The task was to find the biaxial strain in the (0001) plane that brought the band gap of Mg3Al2O6 (R3m) to 3.654 eV, within 0.002 eV. Calculations were done with PBE+D3 in SIESTA 5.4.2. Before these calculations, the crystal structures were relaxed with PBEsol. The available runs covered -1.6, -0.8, 0, +0.8 and +1.6 % and no other settings.

Starting at +0.8 %, we obtained 3.591 eV.

As the value was too low and the direction unclear, we made a second run at -0.8 %. The result was 3.648 eV.

The direction was right but the step too small, so we tried -1.6 %. This gave 3.654 eV.

This was within the tolerance, and the search ended after three runs.